**Finding the pressure that gives Co3IrSi3Ge (R3) a chosen minimum optical phonon frequency**

We seek the pressure at which Co3IrSi3Ge (R3) has a minimum optical phonon frequency of 149.6 cm⁻¹, within 0.6 cm⁻¹. The calculations use PBEsol in VASP. The available settings are 0, 1.5, 3, 4.5 and 6 GPa. No others can be used.

First run: at 0 GPa, the value is 137.8 cm⁻¹.

An extreme setting was tried first. The value there is too low. Only one direction is left open. Setting 1.5 GPa is run next. It yields 141.3 cm⁻¹.

The linear estimate from the last two runs is about 5.1 GPa. We run the nearest setting, 4.5 GPa. The result is 148.2 cm⁻¹.

The step helped, but not enough. We continue to 6 GPa. This gives 149.9 cm⁻¹.

The target of 149.6 cm⁻¹ is met within the tolerance. The search stops here.

Interpolated between runs, the exact target of 149.6 cm⁻¹ lies near 5.74 GPa.